Target: density of Co2RuSi6 (Immm) equal to 5.601 g/cm³ ± 0.010 g/cm³, varying the pressure. Method: PBEsol, run in the unnamed code. Calculations are available only at the following settings: 0, 2.5, 5, 7.5 and 10 GPa.

Starting at 0 GPa, the result is 5.400 g/cm³. Present result: too low. Relevant relation: pressure raises the density. Next setting: 2.5 GPa. Result at 2.5 GPa: 5.470 g/cm³.

A straight line through the two most recent runs puts the target at roughly 7.2 GPa. The next run uses 7.5 GPa, the closest possible setting, and yields 5.600 g/cm³. The result lies within the tolerance, so the search ends here.